The question is which of 14 crystals that contain tin has a heat capacity at 300 K of 25.36 J/(K·mol of atoms), within 0.30 J/(K·mol of atoms). The heat capacity at 300 K is calculated with PET-OMAD-S in UPET 0.3.1, one candidate at a time.

Earlier calculations give the following mean nearest-neighbour distances for the candidates:

| candidate | mean nearest-neighbour distance (Å) |
|---|---|
| MgSnO3 (R-3) | 2.044 |
| ZnSnP2 (I-42d) | 2.400 |
| MgAgPdSn (F-43m) | 2.829 |
| Ge5Sn3 (P-43m) | 2.551 |
| SiSn3C4 (P-43m) | 2.017 |
| ZnSnAs2 (I-42d) | 2.494 |
| Pd6SnPb (Fm-3m) | 2.832 |
| Si3SnC4 (P-43m) | 1.939 |
| NiCuSn (I4/mmm) | 2.529 |
| SnPbSe2 (R-3m) | 2.998 |
| Mg2TiSnO6 (R3) | 1.973 |
| ZrNiSn (half-Heusler) | 2.628 |
| Cu2ZnSnSe4 (I-42m) | 2.416 |
| KSnBi (P6_3mc) | 3.180 |

Among crystals that contain tin, a larger mean nearest-neighbour distance has mostly gone together with a higher heat capacity at 300 K in earlier results, and we can use that to pick candidates.

Starting with ZnSnP2, the result is 22.48 J/(K·mol of atoms). To bring the value up, the next candidate needs a larger mean nearest-neighbour distance. That is MgAgPdSn, with 2.829 Å, which gives 25.30 J/(K·mol of atoms). So this crystal is the one, found after two runs.